Using SevenNet-0 in SevenNet, we look for a crystal with a volume per atom of 25.162 Å³, within 0.800 Å³, among 16 crystals that contain indium. The candidates are calculated one by one.

Before starting, here is the mean atomic mass of every candidate:

| candidate | mean atomic mass (u) |
|---|---|
| LiInPCl (P-6m2) | 47.0 |
| ZnAlInO4 (R3m) | 38.7 |
| InSn3 (I-42d) | 117.7 |
| YIn3Te4 (I422) | 118.0 |
| In4As3P (Amm2) | 89.4 |
| InCuSe2 (I-42d) | 84.1 |
| YInN2 (I4/mmm) | 57.9 |
| AlGa2InPN3 (Pm) | 44.3 |
| AlIn3N4 (P3m1) | 53.4 |
| Mg2AlGaIn2O8 (Pm) | 35.9 |
| AlInAs2 (P-4m2) | 72.9 |
| Sc5AlIn2N8 (P2) | 37.1 |
| AlGaInSb3 (Imm2) | 96.1 |
| LaInCu2O4 (C2/m) | 55.6 |
| YScIn2N4 (Cm) | 52.4 |
| ScGa2InO6 (Cm) | 39.5 |

Among crystals that contain indium, earlier results show the volume per atom mostly rising with the mean atomic mass: a higher mean atomic mass usually means a larger volume per atom. This guides the search.

First we calculate Mg2AlGaIn2O8 and obtain 11.792 Å³.

Since we are below the target, we move to a higher mean atomic mass and try InCuSe2, with a mean atomic mass of 84.1 u. This gives 25.432 Å³.

The result is within the tolerance, and this crystal is the one the search was after.